**Finding the share of Al replaced by Co at which Al (fcc) reaches a chosen density**

For Al (fcc), the task is to find the share of Al replaced by Co at which the density comes to 7.5 g/cm³, give or take 0.3 g/cm³. The runs were done with PBE in GPAW 26.7.0. Keep in mind that we can only run the calculations at 0, 25, 50, 75 and 100 %, so the answer has to be one of those settings.

I started at 100 %, which gives 8.9 g/cm³.
Starting at an extreme setting has a useful consequence here: the value was too high, so every remaining candidate lies on the same side. The next run used 50 % and returned 6.1 g/cm³.
A linear estimate from the last two runs suggests 75 %. I ran the nearest available setting, 75 %, and got 7.4 g/cm³.
Since this is within the tolerance, the search is finished, with three runs in total.